Question: which of 16 crystals of space group C2/m has a volume per atom of 12.66 Å³, within 0.70 Å³? The volume per atom is calculated with SevenNet-0 in SevenNet, one candidate at a time. Each candidate is listed with its mean atomic mass, which is already known.

| candidate | mean atomic mass (u) |
|---|---|
| LiNbO3 | 29.6 |
| Y6ScAlN8 | 44.8 |
| Sr2ZrHfO6 | 54.1 |
| Sb4Te3Se3 | 110.7 |
| BaNi2GeAs | 80.5 |
| CsRbSc2Se4 | 78.0 |
| Al4GeO8 | 23.7 |
| MnFe5 | 55.7 |
| Y2Hf2O7 | 58.8 |
| MgZnSiSe4 | 62.0 |
| MgGeO3 | 29.0 |
| Sc3GaN4 | 32.6 |
| Ta2SO4 | 65.4 |
| Ti2Ta2Nb2C3 | 75.5 |
| HfTi2MoO8 | 41.5 |
| NiCu5 | 62.7 |

For crystals of space group C2/m, earlier results indicate that the volume per atom is mostly larger when the mean atomic mass is higher. This is used to select candidates.

The first candidate is MgZnSiSe4. Its volume per atom comes out as 24.52 Å³. Above target, so the next choice is Al4GeO8, with a lower mean atomic mass of 23.7 u. It yields 10.20 Å³. By a linear estimate, the target corresponds to a mean atomic mass of roughly 30.3 u. Of those left, LiNbO3, at 29.6 u, is the closest and yields 12.60 Å³. This meets the target within the tolerance, and the search among the crystals ends here.